Question: at which pressure does the lattice parameter a of WMoO6 (P4/mmm) reach 3.75 Å, within 0.01 Å? We answer this with PBEsol calculations in GPAW 26.7.0. Runs are only possible at 0, 5, 10 and 15 GPa.

We start at 0 GPa. The result is 3.79 Å. The search stands at a value that is too high. It is known that pressure usually shortens the lattice parameters. Following that, the next setting is 10 GPa. It gives 3.74 Å. That is close enough to 3.75 Å. We stop after two runs. For exactly 3.75 Å, interpolation gives a setting of about 8.00 GPa.